Which of 10 films with (110) faces has a surface energy of 1.826 J/m², within 0.050 J/m²? The surface energy is calculated for one candidate at a time with LDA in VASP 6.6.1. Earlier calculations provide these values of the mean nearest-neighbour distance:

```
candidate,crystal structure,film,mean nearest-neighbour distance (Å)
SrO(110),rock salt,9.0 Å,2.428
Cd2SeS(110),P4/mmm,10.9 Å,2.667
TiO2(110),I4_1/amd,4.0 Å,1.816
HfTi2N2O(110),I4mm,8.6 Å,2.068
PbSe(110),rock salt,13.1 Å,2.856
ZrN(110),rock salt,9.6 Å,2.190
Cr3Te(110),Fm-3m,4.2 Å,2.202
LaLuN2(110),P4/mmm,5.0 Å,2.246
Mg3ZnS4(110),P4/mmm,12.7 Å,2.484
Si2Sn(110),I4_1/amd,5.2 Å,2.436
```

The choice is guided by earlier results for films with (110) faces. In these, a larger mean nearest-neighbour distance mostly comes with a lower surface energy. First candidate: Mg3ZnS4(110), with a surface energy of 0.528 J/m². Below the target. The search turns to HfTi2N2O(110), whose mean nearest-neighbour distance is 2.068 Å, a smaller value. Its result is 1.510 J/m². Linear estimate from the last two results: mean nearest-neighbour distance of about 1.934 Å. Nearest remaining candidate: TiO2(110), at 1.816 Å. Result: 1.841 J/m². The search ends with this crystal, after three runs. Its result is within the tolerance.